Finding a target maximum gap near the Fermi level among point defects in crystals that contain vanadium

The runs below search 9 point defects in crystals that contain vanadium for one whose maximum gap near the Fermi level is 0.678 eV, allowing 0.030 eV either way. Each run covers one candidate and uses r2SCAN in the unnamed code. The table below lists the change in volume per atom of each candidate, taken from earlier calculations.

```
candidate  crystal structure                      defect  change in volume (%)
LiVMnO4                 Cmcm                     4.17% N                -1.035
LuVO4               I4_1/amd   S-doped, cell of 36 atoms                 2.939
VCr2AlO6                  R3  Si-doped, cell of 40 atoms                -0.176
VCoSi           half-Heusler  Fe-doped, cell of 48 atoms                 0.120
CaV2O5                  Pmmn  In-doped, cell of 32 atoms                 1.689
VS2O8                     R3   N-doped, cell of 33 atoms                -0.476
NbVO5                     Cm  Hf-doped, cell of 28 atoms                 1.534
MgV2O6                  Amm2   N-doped, cell of 36 atoms                 0.349
MgVO2                   C2/m  Sr-doped, cell of 32 atoms                 4.998
```

For point defects in crystals that contain vanadium, the change in volume per atom and the maximum gap near the Fermi level have mostly risen together in earlier results. Those with a larger change in volume per atom tend to have a larger maximum gap near the Fermi level, and this guides the choice.

The search begins with Si-doped VCr2AlO6, which gives 0.610 eV. Too low, so the next choice is Fe-doped VCoSi, whose change in volume per atom is larger (0.120 %). The result is 0.657 eV. This crystal meets the target of 0.678 eV, which ends the search.